The task: find the strain along [111] under uniaxial stress that gives Ni2AgSn (Heusler) a Fermi velocity of 6.412 ×10⁵ m/s, within 0.008 ×10⁵ m/s. We use WC in GPAW. A relaxation with PBEsol precedes these calculations and supplies the structures. Only the settings -3, -1.5, 0, +1.5 and +3 % are available for a run, and the search stays within them.

Starting at 0 %, we find 6.341 ×10⁵ m/s. The value is too low, but one run cannot tell us the direction. So we try +3 % and obtain 6.250 ×10⁵ m/s. The last two runs, joined by a straight line, point to about -2.3 %. At -3 %, the nearest available setting, we find 6.412 ×10⁵ m/s. The result falls within the tolerance, which completes the search.

We now gather the runs described so far into one table, keeping the order in which they are carried out.

```
strain (%)  mean Fermi velocity (×10⁵ m/s)
0                                    6.341
3                                    6.250
-3                                   6.412
```